**Finding the right formation energy among crystals that contain aluminium**

Which of 11 crystals that contain aluminium has a formation energy of -2.747 eV/atom, to within 0.100 eV/atom? To find out, the formation energy is calculated for one candidate at a time with PBE in CP2K.

Previous calculations supply the volume per atom of all the candidates, gathered in the table below.

| candidate | structure | volume per atom (Å³) |
|---|---|---|
| Al3Cu3Ir2 | P-6m2 | 14.876 |
| Ba4Nb2AlFeO12 | Amm2 | 13.756 |
| AlIn2AsP2 | Cm | 25.550 |
| Al3Pt2 | P-3m1 | 16.273 |
| AlIn2As2P | I-4m2 | 26.530 |
| Al5CoPt | Cm | 14.511 |
| AlGa2P3 | Cm | 21.005 |
| LuAl2GaO6 | R3 | 10.284 |
| AlGa2InS6 | R3 | 19.425 |
| Sc4AlN5 | C2/m | 10.939 |
| Nb3Al2Mo3 | Pmm2 | 16.498 |

Looking at earlier results for crystals that contain aluminium, a larger volume per atom generally comes with a higher formation energy. This trend, limited to crystals that contain aluminium, shapes the search. For AlGa2InS6, the first crystal calculated, the formation energy is -0.668 eV/atom. The last result is too high. Going to a smaller volume per atom means LuAl2GaO6, with 10.284 Å³, and its result is -2.733 eV/atom. This crystal is the one the search set out to find.